Finding the share of In replaced by Al that gives In6SbAs4P (Cm) a chosen volume per atom

For In6SbAs4P (Cm), the question is which share of In replaced by Al brings the volume per atom to 27.35 Å³, within 0.20 Å³. Runs with SevenNet-0 in SevenNet 0.13.0 settle it. Only a discrete set of settings can be examined here, namely 0, 33.3, 50, 83.3 and 100 %.

The first run, at 33.3 %, gives 27.87 Å³. This is too high, and a single run does not tell us in which direction to move, so a second run is made at 83.3 %. It gives 24.84 Å³. With the target between the values at 33.3 % and 83.3 %, the next step is 50 %, lying between these two. It yields 26.85 Å³. Neither 33.3 % nor 50 % gives a result within the tolerance, although the target of 27.35 Å³ lies between them and they are neighbours among the available settings. Of the two, 50 % is closer, at 26.85 Å³. Drawing a straight line between the two results, one reaches the target at about 42 %.

Taken together, the runs just described form the sequence shown in the table below.

```
share replaced (%),volume per atom (Å³)
33.3,27.87
83.3,24.84
50,26.85
```